Mg6Te5Se (C2/m): the shear strain between [001] and [010] for a given band gap

Wanted is the shear strain between [001] and [010] at which the band gap of Mg6Te5Se (C2/m) comes to 0.640 eV, give or take 0.009 eV. The answer comes from calculations with revTPSS in VASP 6.6.1. Before these calculations, all crystal structures had been relaxed with HSE06. The available settings are limited to 0, +1.2, +2.4 and +3.6 %.

The first run, at +1.2 %, gives 0.702 eV. The result is too high, and one run cannot show the direction. So the next run is at 0 %, which gives 0.754 eV. A straight line through the last two runs reaches the target near +2.6 %. The nearest available setting is +2.4 %, which gives 0.637 eV. This meets the target of 0.640 eV. The search took three runs.

All runs are listed below in the order they were made.

```
strain (%),band gap (eV)
1.2,0.702
0,0.754
2.4,0.637
```